**Matching a wanted work function among films that contain tin**

The question is which of 9 films that contain tin has a work function of 4.00 eV, within 0.03 eV. The work function is calculated with optB88-vdW in SIESTA 5.4.2, for one candidate at a time.

The table below lists the mean nearest-neighbour distance of each candidate. These values come from earlier calculations.

| candidate | crystal structure | film | mean nearest-neighbour distance (Å) |
|---|---|---|---|
| Pt2SnPb(10-10) | – | 7 Å, Pb at the surface | 2.7587 |
| Ge5Sn5F4(110) | – | 11 Å, H-capped, F at the surface | 2.2349 |
| Cu4SnSb(001) | – | 12 Å, Sn at the surface | 2.6180 |
| Ag3Sn(001) | Pmmn | 10.5 Å | 2.9292 |
| Pt2GeSn(10-10) | – | 7 Å, Ge at the surface | 2.6439 |
| Ni3Sn4(110) | C2/m | 7.6 Å | 2.5694 |
| SnSb(100) | I-4m2 | 6.1 Å | 3.1395 |
| InPt2Sn(10-10) | – | 7 Å, In at the surface | 2.7314 |
| PtSn(10-10) | – | 7 Å, Sn at the surface | 2.7323 |

Among films that contain tin, the mean nearest-neighbour distance and the work function mostly move in opposite directions. So a larger mean nearest-neighbour distance points to a smaller work function. This guides the next choice.

The search begins with Ge5Sn5F4(110), which gives 7.02 eV. Since this is too high, Ag3Sn(001) is chosen next. Its mean nearest-neighbour distance, 2.9292 Å, is larger. It gives 4.36 eV. The value is too high. So the search moves to a larger mean nearest-neighbour distance. The next candidate is SnSb(100) (3.1395 Å), which gives 3.99 eV. The value is close enough to 4.00 eV. This crystal is therefore the answer.